Here we search 9 crystals that contain oxygen for one with a Debye temperature of 517 K, with a tolerance of 10 K. Each step is a MACE-MPA-0 calculation in MACE for a single candidate. Each candidate's mean atomic mass is known in advance and appears in the table.

| candidate | structure | mean atomic mass (u) |
|---|---|---|
| LaAl2BiO6 | R3 | 50 |
| ScCuSn2O6 | R3 | 44 |
| InAg7O4 | C2/m | 78 |
| Ca6SiCO2 | Fm-3m | 31 |
| Mg3SeO6 | R-3 | 25 |
| NaRu2BiO6 | R3 | 53 |
| La2ScAlO6 | P4/mmm | 45 |
| AuAsO2 | R-3m | 76 |
| Sc2TiAlO6 | R32 | 26 |

For crystals that contain oxygen, earlier results suggest that a higher mean atomic mass usually goes with a lower Debye temperature. This helps us decide which candidate to try.

First up is Mg3SeO6, for which we obtain 663 K. To bring the value down toward the target, we try ScCuSn2O6, with a higher mean atomic mass of 44 u. The result is 444 K. To bring the value up toward the target, we try Ca6SiCO2, with a lower mean atomic mass of 31 u. The result is 483 K. Too low. The next candidate should have a lower mean atomic mass, so we take Sc2TiAlO6, at 26 u, and get 516 K. This is within the tolerance of the target, so this crystal is the one we were looking for.